# Adjusting biaxial strain in the (0001) plane to reach a target band gap in LiF (wurtzite)

This section finds the biaxial strain in the (0001) plane at which the band gap of LiF (wurtzite) comes to 8.62 eV, within 0.02 eV, using calculations with r2SCAN in Quantum ESPRESSO. Before these calculations, the structures were relaxed with a different method, PBEsol. Calculations are available only at -2, -1, 0, +1 and +2 %.

The first run, at 0 %, gives 8.53 eV.
The value is too low, and a single run does not tell which direction to take, so a second run follows at +2 %, giving 8.38 eV.
On a straight line through the last two runs, the target falls at roughly -1.2 %. The next run is therefore at -1 %, which gives 8.63 eV.
This meets the target of 8.62 eV within the tolerance, which ends the search.